I search for the biaxial strain in the (001) plane that brings the volume per atom of BaO (rock salt) to 20.992 Å³ ± 0.060 Å³, calculating with PBEsol in the unnamed plane-wave code. Runs are available at -2.4, -1.2, 0, +1.2 and +2.4 % and at no other settings.

Starting at 0 %, I get 20.681 Å³. The value so far is too low. Since stretching a crystal usually gives it more volume, I moved to +1.2 %, which gives 21.002 Å³. It matches the target of 20.992 Å³ within the tolerance. Search complete. By interpolation, the setting for exactly 20.992 Å³ is about +1.16 %.